This brief seeks the biaxial strain in the (0001) plane that brings the mean nearest-neighbour distance of Sb2Te3 (R-3m) to 3.038 Å within 0.003 Å, using PET-MAD-S 1.6+D3(BJ) in UPET. No settings other than -3, -1.5, 0, +1.5 and +3 % are available for calculation.

A first run at -3 % yields 2.997 Å.

So far the value is too low. It is known that stretching a crystal usually moves its atoms apart. Accordingly, -1.5 % is tried next and gives 3.011 Å.

A straight line through the last two runs reaches the target at about +1.4 %. The nearest available setting is +1.5 %, which gives 3.039 Å.

The search ends at +1.5 %: 3.039 Å, within tolerance, after three runs.